Determination of the biaxial strain in the (001) plane at which Si4GeSn (Imm2) attains a target volume per atom

The question addressed here was at which biaxial strain in the (001) plane the volume per atom of Si4GeSn (Imm2) would equal 22.20 Å³ to within 0.03 Å³. It was answered with PBEsol calculations in VASP 6.6.1. The grid of settings comprised -2.25, -1.5, -0.75 and 0 % only.

At 0 %, the initial calculation yielded 22.58 Å³.

The run so far had given a value that was too high. The next setting, -1.5 %, was taken on the side indicated because stretching a crystal usually gives it more volume. It yielded 22.18 Å³.

The value was within the tolerance, and the search was complete after two runs.

Between the runs, interpolation gave about -1.425 % as the setting for exactly 22.20 Å³.